We look for the biaxial strain in the (001) plane that brings the maximum atomic spin moment of MnFe4 (I4/mmm) to 3.05 μB within 0.02 μB, using SCAN in VASP. A relaxation with PBE provides the crystal structures used here. Runs are possible at -2, -1, 0, +1 and +2 %, and at no other setting.

We start at 0 % and obtain 3.01 μB. That is too low, and one run does not show which way to go, so we try −2 %. It gives 2.57 μB. Since the step went the wrong way, we go to +1 % on the other side and get 3.10 μB. The search ends without a match. Settings 0 % and +1 % lie next to each other and enclose the target 3.05 μB, yet both miss the tolerance. We report 0 % as the closest, at 3.01 μB, and estimate by linear interpolation that the target corresponds to about +0.4 %.